The aim is to find, among 14 crystals of space group P6_3/mmc, one with a volume per atom of 15.2 Å³, within 0.8 Å³. Candidates are calculated one after another with PET-OMAD-S in UPET 0.3.1. The table below gives the mean atomic mass of each candidate, known in advance.

```
candidate  mean atomic mass (u)
Zr3Bi                     120.7
BaTaTe3                   140.2
Zn2Ag                      79.5
TaN                        97.5
Zr2AlC                     55.4
LiInSn                     80.2
Pt2Sb3                    151.1
InAu2                     169.6
AlCuS2                     38.7
AlInO3                     38.0
Al3Cu                      36.1
LaRu3SiGe                  90.5
Cs3AuTe                   144.7
Zr2AlN                     55.9
```

In crystals of space group P6_3/mmc, as earlier results show, the volume per atom mostly rises with the mean atomic mass: a higher mean atomic mass goes with a larger volume per atom. This guides the search.

The first candidate is AlCuS2. Its volume per atom comes out as 18.2 Å³. Too high. The search moves to a lower mean atomic mass and takes Al3Cu (36.1 u). Its result is 15.5 Å³. This crystal meets the target, which ends the search after two runs.